Finding a crystal with a chosen volume per atom among crystals of space group P3m1

Which of these 9 crystals of space group P3m1 has a volume per atom of 24.09 Å³, to within 0.60 Å³? To find out, we calculate the volume per atom for one candidate at a time, using SevenNet-0+D3(BJ) in SevenNet. The following table gives the mean atomic mass of each candidate. These values are known before the search begins.

\begin{tabular}{lr}
\hline
candidate & mean atomic mass (u) \\
\hline
AlGa5Sb6 & 92.18 \\
AlGa5N6 & 38.30 \\
AlGa5P6 & 46.79 \\
Ga2In2TeSe3 & 91.70 \\
Ga3InTe2Se2 & 92.14 \\
AlIn2N3 & 49.77 \\
AlGa5As6 & 68.76 \\
MgZnCd2S4 & 55.34 \\
Ga8Se7S & 71.42 \\
\hline
\end{tabular}

When we choose among the candidates, a pattern from earlier results helps. In crystals of space group P3m1, those with a higher mean atomic mass mostly also have a larger volume per atom. First we take AlGa5P6, for which the volume per atom is 20.16 Å³. Too low, so next comes MgZnCd2S4 with a higher mean atomic mass of 55.34 u, giving 22.98 Å³. Since the value is too low, a crystal with a higher mean atomic mass is chosen next. This is AlGa5As6, with 68.76 u, and it gives 22.91 Å³. Against our expectation, AlGa5As6 lands further from the target. This reminds us that the mean atomic mass is not the whole story. We carry on with the search. Since the value is too low, a crystal with a higher mean atomic mass is chosen next. This is Ga8Se7S, with 71.42 u, and it gives 24.38 Å³. Because this result is within the tolerance, this crystal is the one we were looking for.